Searching crystals of space group Cmmm for a given transverse speed of sound

Which of 8 crystals of space group Cmmm has a transverse speed of sound of 3.77 km/s, within 0.09 km/s? Candidates are calculated one at a time, using PET-OMAD-S in UPET 0.3.1.

The table lists the mean nearest-neighbour distance for each candidate. The values come from earlier calculations.

```
candidate    mean nearest-neighbour distance (Å)
TiSi3O8                                   1.7925
WMo                                       2.7147
BaSrAl8                                   2.8051
Sr3Ca3V4O14                               2.0375
W2MoS6O3                                  2.1161
W2MoSe9                                   2.4479
VWSi4                                     2.5595
Na3BiSe4                                  2.9006
```

Among crystals of space group Cmmm, a larger mean nearest-neighbour distance mostly goes with a lower transverse speed of sound. Earlier results show this. The choice of candidate follows it.

The first candidate is BaSrAl8. Its transverse speed of sound comes out at 2.48 km/s. The result falls short of the target. So the search moves to a smaller mean nearest-neighbour distance, picking W2MoSe9 (2.4479 Å). The result is 2.18 km/s. Against expectation, W2MoSe9 moved the result away from the target. The mean nearest-neighbour distance does not explain everything. To bring the value up, we move to Sr3Ca3V4O14, whose mean nearest-neighbour distance of 2.0375 Å is smaller. Its result is 4.31 km/s. A straight line through the last two results points to a mean nearest-neighbour distance of roughly 2.1415 Å. Among those left, W2MoS6O3 is nearest with 2.1161 Å. Its result is 3.79 km/s. The result matches 3.77 km/s. This crystal is the answer.